For Zn2As2O7 (C2/m), we look for the biaxial strain in the (010) plane that brings the band gap to 1.721 eV, to within 0.010 eV, using PBE+D3(BJ) calculations in SIESTA 5.4.2. Structure relaxation was done separately, with PBE, ahead of the calculations reported here. The available settings are limited to -2.4, -1.2, 0, +1.2 and +2.4 %.

Run one is at 0 % and comes out at 1.822 eV. Since the result is above the target and one run cannot show the way, the next run is at +2.4 %. It comes out at 1.683 eV. Drawing a straight line through the last two results puts the target near +1.7 %. We run the nearest available setting, +1.2 %, and get 1.757 eV. No setting hits the target. +1.2 % and +2.4 % are neighbouring settings whose results bracket 1.721 eV, but neither is within tolerance. The closer one is +1.2 %, at 1.757 eV, and a straight line between the two results crosses 1.721 eV at about +1.8 %.